I looked for the biaxial strain in the (110) plane that gives AlP (zinc blende) a mean nearest-neighbour distance of 2.3675 Å, allowing 0.0010 Å either way. The calculations use LDA in VASP. The available runs cover -1.2, 0, +1.2 and +2.4 % and nothing in between.

Starting at 0 %, I obtain 2.3568 Å.

With the value too low, I used what is known from physics: stretching a crystal usually moves its atoms apart. That pointed me to +1.2 %, and the run gave 2.3636 Å.

The linear estimate from the last two points is +1.9 %. I take +2.4 % as the nearest available setting. It gives 2.3708 Å.

I found no setting that works. +1.2 % and +2.4 % are neighbouring settings, and the target of 2.3675 Å lies between their results, but neither result is within the tolerance. The closer one is +2.4 %, at 2.3708 Å. A straight line between the two results reaches the target at about +1.9 %.